We seek the share of In replaced by Al that brings the band gap of In3AsP2 (Cm) to 1.597 eV. The tolerance is 0.020 eV. Calculations use PBEsol in GPAW. Calculations are available only at 0, 33.3, 50, 83.3 and 100 %.

We start at 0 %. This gives 0.291 eV.
The search began at an end of the available settings. That result falls short of the target. The next candidate is 50 %, on the only side left. It yields 1.234 eV.
A straight line through the last two runs reaches the target at about 69 %. The nearest available setting is 83.3 %. It gives 1.604 eV.
It matches the target of 1.597 eV within the tolerance. No further runs are needed.